## Matching a target density of states near the Fermi level within crystals that contain tungsten

The search looks among 12 crystals that contain tungsten for one with a density of states near the Fermi level of 0.48 states/eV per atom, to within 0.04 states/eV per atom. Candidates are calculated one after the other with LDA in VASP.

The table below lists the mean nearest-neighbour distance of every candidate, taken from earlier calculations.

| candidate | mean nearest-neighbour distance (Å) |
|---|---|
| TiAlW2 (Heusler) | 2.687 |
| Ta2W (CdI2 type) | 2.766 |
| ZrWN2 (Pmm2) | 2.185 |
| RuW (WC type) | 2.708 |
| HfCrW2N2 (P4mm) | 2.093 |
| Ta3W (Fm-3m) | 2.790 |
| TiW (Cmmm) | 2.675 |
| ZrZn6W (P4/mmm) | 2.691 |
| Rh2WMo (P4/mmm) | 2.703 |
| VWSi4 (F222) | 2.480 |
| TiW3 (P4/mmm) | 2.705 |
| TiWSe2S2 (P-6m2) | 2.456 |

In earlier results for crystals that contain tungsten, mean nearest-neighbour distance and density of states near the Fermi level have mostly risen together, a larger mean nearest-neighbour distance going with a higher density of states near the Fermi level. This helps decide which candidate to try.

First, TiAlW2 is calculated. Its density of states near the Fermi level is 1.42 states/eV per atom. That is too high, so a crystal with a smaller mean nearest-neighbour distance comes next: ZrWN2, whose mean nearest-neighbour distance is 2.185 Å. It gives 0.08 states/eV per atom. Too low, so VWSi4 is tried next, with a larger mean nearest-neighbour distance of 2.480 Å. Its result is 0.51 states/eV per atom. With this result the target is met, and the search among the crystals is complete.